**A screen of films that contain aluminium by ionisation energy**

The aim is to find, among 14 films that contain aluminium, a crystal whose ionisation energy is 5.50 eV to within 0.10 eV. Candidates were calculated one after another using HSE06@PBE in GPAW 26.7.0. The geometries were taken from an earlier relaxation performed with r2SCAN.

Earlier calculations provide the band gap for every candidate, as given in the following table.

```
candidate           crystal structure    film  band gap (eV)
AlAgO2(010)                    Pna2_1   3.4 Å          3.005
Li3AlGa2Se3S3(010)                 Cm   5.5 Å          2.603
Al4GeO8(001)                     C2/m  22.8 Å          3.992
AlPO4(110)                     C222_1   5.1 Å          7.702
Al2GaSb2As(100)                  Imm2   6.4 Å          0.770
AlGa2As3(010)                  Cmc2_1   6.9 Å          2.074
AlGa2InP4(010)                     Cm   7.8 Å          2.448
AlGaInAs3(10-10)               P6_3mc  10.6 Å          1.465
AlGaInP3(010)                      Cm   5.9 Å          1.307
AlGa4As5(010)                      Cm   4.0 Å          2.330
TaAlO4(100)                      C2/m  11.6 Å          5.898
AlSb(110)                 zinc blende   4.4 Å          2.088
KAlMo2O8(10-10)                 P-3m1   4.9 Å          2.011
InAlSb2(11-20)                    R3m   6.7 Å          0.655
```

Among films that contain aluminium, a larger band gap has in earlier results mostly gone together with a higher ionisation energy, and the search makes use of this.

The first candidate is AlPO4(110), whose ionisation energy comes out as 9.77 eV. To lower the result, a candidate with a smaller band gap is needed. AlGa2As3(010), at 2.074 eV, gives 5.50 eV. Since the value is within the tolerance, this crystal is identified as the one sought, and no further candidates need to be examined.